**Setting biaxial strain in the (010) plane so that YTaO4 (P2/c) has the wanted minimum direct gap**

PBEsol calculations in SIESTA are used to find the biaxial strain in the (010) plane at which YTaO4 (P2/c) has a minimum direct gap of 4.287 eV, to within 0.005 eV. All geometries come from a prior relaxation with PBE. Calculations can be done at -1, 0, +1 and +2 % only.

At -1 % the calculation gives 4.346 eV. With the first run at one end of the range and its value too high, there is only one direction left to search. 0 % comes next and yields 4.321 eV. On a straight line through the last two runs, the target falls at about +1.4 %. The run at +1 %, closest to that, gives 4.286 eV. That is near enough to 4.287 eV, so the search ends after three runs.

Runs, in the order made:

```
strain (%)  minimum direct gap (eV)
-1                            4.346
0                             4.321
1                             4.286
```